Matching a target mean nearest-neighbour distance within crystals that contain sodium

A mean nearest-neighbour distance of 2.8221 Å, within 0.0500 Å, is sought among 10 crystals that contain sodium. The mean nearest-neighbour distance of each candidate is obtained separately from a PET-OMat-S calculation in UPET 0.3.1. The mean atomic mass of every candidate is already known and is listed below.

```
candidate,structure,mean atomic mass (u)
Na2MoO4,spinel,29.4
NaPb5,P-42_1m,176.5
NaLiTaNbO6,R3,40.0
NaCuBr2,R-3m,61.6
Na2In3SnPb2,Pmmm,115.4
NaLaVO4,I4mm,39.5
NaLaO2,R-3m,48.5
Na2La2Ti3O10,I4/mmm,36.9
NaLi2LaP2,P-3m1,39.6
NaYS2,R-3m,44.0
```

Earlier results for crystals that contain sodium show that those with a higher mean atomic mass mostly have a larger mean nearest-neighbour distance, and this guides the choice of candidates.

The calculation for Na2La2Ti3O10, the first candidate, yields a mean nearest-neighbour distance of 2.0209 Å.

As the result is too low, the search moves to a higher mean atomic mass and takes Na2In3SnPb2 (115.4 u), which comes out at 3.3500 Å.

As the result is too high, the search moves to a lower mean atomic mass and takes NaCuBr2 (61.6 u), which comes out at 2.7906 Å.

The result lies within the allowed deviation from the target, and this crystal ends the search.